### Searching among crystals of space group I-4 for a wanted formation energy

Out of 12 crystals of space group I-4, we look for a crystal whose formation energy comes to -1.8295 eV/atom, allowing 0.0700 eV/atom. Its formation energy is computed candidate by candidate with MACE-MPA-0 in MACE.

The volume per atom of every candidate is already known from earlier calculations, as the following table shows.

| candidate | volume per atom (Å³) |
|---|---|
| BaSrRuSnO6 | 13.751 |
| BAsO4 | 12.334 |
| AlGaAg2Se4 | 25.597 |
| Ga5SbP4 | 22.400 |
| Ga4SiGeS2 | 22.260 |
| AlGaAg2S4 | 21.976 |
| AlGaAg2Te4 | 31.731 |
| AlCd2CuSe4 | 25.919 |
| KLaZrTiO6 | 13.166 |
| ZnAg2SiSe4 | 24.927 |
| MgZn4O5 | 12.362 |
| MgCdGe2As4 | 25.993 |

Among crystals of space group I-4, a larger volume per atom has mostly gone together with a higher formation energy in earlier results, and the search uses this to decide which candidate to try.

For the first candidate, Ga5SbP4, the formation energy is found to be -0.3637 eV/atom. Because the last value is too high, the next candidate should have a smaller volume per atom. MgZn4O5, at 12.362 Å³, is chosen and yields -1.8075 eV/atom. Because this result meets the target of -1.8295 eV/atom within the tolerance, this crystal is the one the search was after.